The aim is to find the pressure at which Co7SiGe (P3m1) has a lattice parameter c of 7.302 Å to within 0.006 Å. Each run is a PET-OMat-S calculation in UPET. No settings other than 0, 3, 6 and 9 GPa can be run.

Starting from 0 GPa gives 7.338 Å. The search moves to 6 GPa, because the value is too high and pressure usually shortens the lattice parameters. The result there is 7.261 Å. A straight line through the last two results puts the target near 2.8 GPa. We run the nearest available setting, 3 GPa, and get 7.298 Å. With 7.298 Å at 3 GPa, the target of 7.302 Å is reached in three runs.